## The Debye temperature across crystals of space group C2/m and the search for a match

Among 11 crystals of space group C2/m, we look for one with a Debye temperature of 481.0 K, within 20.0 K, calculating the Debye temperature with PET-OMat-S in UPET 0.3.1 for one candidate at a time.

Each candidate's volume per atom is already available from earlier calculations, and we list these values here.

```json
[
  {"candidate": "Co2NiSn2S2", "volume per atom (Å³)": 16.01},
  {"candidate": "Co4Ru", "volume per atom (Å³)": 11.51},
  {"candidate": "ScAlGa6N8", "volume per atom (Å³)": 9.87},
  {"candidate": "VNi4Mo", "volume per atom (Å³)": 11.87},
  {"candidate": "Y2ScInN4", "volume per atom (Å³)": 13.53},
  {"candidate": "Ti4CN3", "volume per atom (Å³)": 9.76},
  {"candidate": "TiMo2SnS8", "volume per atom (Å³)": 21.08},
  {"candidate": "Sr3CdFe2O6", "volume per atom (Å³)": 14.90},
  {"candidate": "Al3In5P8", "volume per atom (Å³)": 20.00},
  {"candidate": "Ge6Te3Se2S", "volume per atom (Å³)": 24.47},
  {"candidate": "Li2AlGaO4", "volume per atom (Å³)": 8.72}
]
```

In earlier results for crystals of space group C2/m, candidates with a larger volume per atom mostly had a lower Debye temperature, so we let the volume per atom steer the search.

1. The first candidate is Al3In5P8, with a Debye temperature of 256.4 K.
2. Being below the target, this calls for a candidate with a smaller volume per atom. Sr3CdFe2O6, at 14.90 Å³, gives 396.3 K.
3. A straight line through the last two results puts the target at a volume per atom of about 11.81 Å³. Of the candidates left, VNi4Mo comes nearest, with 11.87 Å³, and it gives 473.2 K.

That result lies within the tolerance, which makes this crystal the one sought. The search took three runs in total.